## Looking through crystals that contain phosphorus for the right Young's modulus

Among 14 crystals that contain phosphorus, we are looking for a Young's modulus of 109.3 GPa, within 8.0 GPa, calculating one candidate after another with MACE-MPA-0 in MACE.

Earlier calculations already give the mean nearest-neighbour distance of each candidate, listed below.

| candidate | structure | mean nearest-neighbour distance (Å) |
|---|---|---|
| Al3P2N | Imm2 | 2.0829 |
| Al4B4As3P5 | P3m1 | 2.1695 |
| Al6GaAs6P | R3m | 2.4542 |
| SrCaPI | Pmm2 | 2.8889 |
| Li4Zn4As3P | P-43m | 2.5375 |
| K4ZnAsP | R3m | 2.8674 |
| Al2Ga3InP6 | Cm | 2.3942 |
| PtP2 | C2/c | 2.2638 |
| GaBAsP | R3m | 2.1124 |
| SrLiIn3P4 | P-43m | 2.5861 |
| GaB3Sb3P | R3m | 2.1690 |
| AlIn2AsP2 | I-4m2 | 2.5097 |
| Nb8AsP7 | C2 | 2.5179 |
| WMoSb2P2 | Cm | 2.4984 |

Earlier results for crystals that contain phosphorus show that those with a larger mean nearest-neighbour distance mostly have a lower Young's modulus. We use this to guide the choice.

Our first calculation, for SrCaPI, gives 19.2 GPa.

The value is too low, so we went for Li4Zn4As3P, which has a smaller mean nearest-neighbour distance of 2.5375 Å. It gives 90.1 GPa.

Drawing a straight line through the two latest results, the target should sit at a mean nearest-neighbour distance of roughly 2.4423 Å. Among those left, Al6GaAs6P is nearest at 2.4542 Å. Its result is 95.6 GPa.

Going by a linear estimate from the last two results, the target lies at a mean nearest-neighbour distance of about 2.2467 Å. The best match left is PtP2 at 2.2638 Å, giving 214.6 GPa.

A linear estimate from the last two results points to a mean nearest-neighbour distance near 2.4323 Å. The nearest remaining candidate is Al2Ga3InP6 (2.3942 Å), which gives 104.7 GPa.

With that, we have found the crystal we wanted, and no further candidates need checking.